Candidates from crystals that contain gallium with a target band gap

Candidates: 16 crystals that contain gallium. Target: a band gap of 2.942 eV, within 0.090 eV. Method HSE06, code VASP 6.6.1, one candidate per run. Before these calculations, all structures were relaxed with PBEsol.

Each candidate's mean atomic mass is available in advance, as listed here.

| candidate | mean atomic mass (u) |
|---|---|
| Ga2In2AsP3 (R3m) | 67 |
| AlGa2BAs4 (P3m1) | 60 |
| InGaZnO4 (R3m) | 45 |
| Al4Ga2As5N (P3m1) | 53 |
| AlGa3SbAs3 (P3m1) | 73 |
| GaInAsP (R3m) | 73 |
| AlGaIn2SbAs3 (Pmm2) | 84 |
| YGaN2 (I4_1/amd) | 47 |
| Ga3SbAsP (P3m1) | 73 |
| GaBiO3 (P6_3/mmc) | 65 |
| ScGaN2 (R-3m) | 36 |
| GaSb3Te4Se2 (Cm) | 110 |
| Ga3InSb2P2 (Cm) | 79 |
| Ga4SbP3 (Amm2) | 62 |
| Cs2LiGaCl6 (P4/mmm) | 56 |
| Sc2GaInS6 (Cm) | 47 |

Earlier results for crystals that contain gallium show that those with a higher mean atomic mass mostly have a smaller band gap. This guides the choice. For AlGaIn2SbAs3, the first candidate, the band gap comes out as 0.967 eV. Since the value is below the target, a candidate with a lower mean atomic mass follows: YGaN2, at 47 u. Result: 2.694 eV. The straight line through the last two results reaches the target at a mean atomic mass of about 42 u, and InGaZnO4 (45 u) is closest among those left. It gives 2.966 eV. This is the crystal that was looked for, after three runs.